The aim was to find, among 8 crystals of space group R-3m, one whose minimum direct gap is 1.8 eV to within 0.1 eV, calculating candidates one after another with rVV10 in Quantum ESPRESSO. The crystal structures had been relaxed beforehand with PBEsol. The mean atomic mass, already known for every candidate, is listed below.

```json
[
  {"candidate": "HfTiO4", "mean atomic mass (u)": 48.4},
  {"candidate": "ScGaN2", "mean atomic mass (u)": 35.7},
  {"candidate": "CsLaTe2", "mean atomic mass (u)": 131.8},
  {"candidate": "KLaS2", "mean atomic mass (u)": 60.5},
  {"candidate": "KLaTe2", "mean atomic mass (u)": 108.3},
  {"candidate": "Ca2NCl", "mean atomic mass (u)": 32.4},
  {"candidate": "Ge2Pb3Te5", "mean atomic mass (u)": 140.5},
  {"candidate": "Ba2CuClO2", "mean atomic mass (u)": 67.6}
]
```

The choice is guided by earlier results for crystals of space group R-3m, in which a higher mean atomic mass mostly came with a smaller minimum direct gap.

For Ba2CuClO2, the first candidate, the minimum direct gap is 2.2 eV. Since the result is too high, we chose CsLaTe2, whose mean atomic mass is higher at 131.8 u, and obtained 1.8 eV. With this the target of 1.8 eV is met within the tolerance, and this crystal is the answer.